The Young's modulus across crystals that contain tungsten and the search for a desired value

The question is which of 9 crystals that contain tungsten has a Young's modulus of 251 GPa, to within 9 GPa. The Young's modulus is calculated for one candidate at a time with UPET at the PET-OMat-S level. From earlier work, the formation energy is available for each of the candidates, and is collected in the following table.

| candidate | formation energy (eV/atom) |
|---|---|
| TiTaW2 (P4/mmm) | −0.0037 |
| TaWMo2P4 (Amm2) | −0.6565 |
| NbNiWSi6 (I4mm) | −0.2767 |
| MnW3 (R-3m) | 0.1017 |
| TiAgRuW (P4mm) | 0.0287 |
| TiTa2Co8W (P3m1) | −0.1846 |
| V4WCN4 (P3m1) | −0.8879 |
| WSi2 (I4/mmm) | −0.3300 |
| W4Mo3 (C2/m) | −0.0090 |

Which candidate to try is decided with reference to crystals that contain tungsten, for which earlier work shows that a higher formation energy is mostly accompanied by a lower Young's modulus.

1. First in line is TaWMo2P4, with a calculated Young's modulus of 333 GPa.
2. To lower the result, a candidate with a higher formation energy is needed, and WSi2 (−0.3300 eV/atom) is calculated next, giving 385 GPa.
3. The result for WSi2 has moved away from the target, contrary to the rule of thumb, so the formation energy is evidently not all that matters. The search continues nonetheless. Being too high, the result points towards a higher formation energy. The choice falls on TiAgRuW (0.0287 eV/atom), which gives 158 GPa.
4. A straight line through the last two results puts the target at a formation energy of about −0.1183 eV/atom. Of the remaining candidates, TiTa2Co8W comes nearest (−0.1846 eV/atom), and it gives 253 GPa.

This is the crystal that was sought, and the search ends after four runs.